Target mean nearest-neighbour distance of GaP (wurtzite): scan over pressure

The task was to find the pressure at which the mean nearest-neighbour distance of GaP (wurtzite) reached 2.377 Å, within 0.001 Å. This was answered with calculations using SevenNet-0 in SevenNet. Runs were limited to 0, 0.5, 1, 1.5 and 2 GPa, and the answer was sought among these settings only.

The search began with a run at 0 GPa and a result of 2.382 Å. So far the value had been too high. It is established that pressure usually brings the atoms closer together, so 1 GPa was chosen for the next run, and it gave 2.371 Å.

From the last two runs, a linear estimate placed the target near 0.45 GPa. We used the closest available setting, 0.5 GPa, and obtained 2.377 Å. This was within the tolerance, and the search ended there.